Calculations with r2SCAN+D3(BJ) in GPAW are used to find which of 11 crystals that contain arsenic has a maximum zone-centre phonon frequency without LO shift of 366 cm⁻¹. Candidates are taken one by one, and a deviation of up to 9 cm⁻¹ is accepted.

The table below gives the mean atomic mass of each candidate, known in advance.

| candidate | structure | mean atomic mass (u) |
|---|---|---|
| GaTlAsP | Pmm2 | 95 |
| AlAs | zinc blende | 51 |
| InAs | zinc blende | 95 |
| Li2CuAs | Heusler | 38 |
| InAs | wurtzite | 95 |
| AsI3 | R-3 | 114 |
| GaAs | zinc blende | 72 |
| Al2AsP | R3m | 40 |
| Li2AuAs | Heusler | 71 |
| Al3BAs2P2 | P3m1 | 38 |
| AsI3 | P6_3 | 114 |

For crystals that contain arsenic, earlier results show that the maximum zone-centre phonon frequency without LO shift is mostly lower where the mean atomic mass is higher. This helps in choosing which candidate to try.

The search starts with AsI3 (R-3), which gives 205 cm⁻¹. Too low. The search moves to a lower mean atomic mass and takes GaAs (72 u). Its result is 275 cm⁻¹. Since the value is too low, AlAs is chosen next for its lower mean atomic mass, 51 u. It gives 363 cm⁻¹. That matches the target of 366 cm⁻¹, so this is the crystal sought. The search stops here.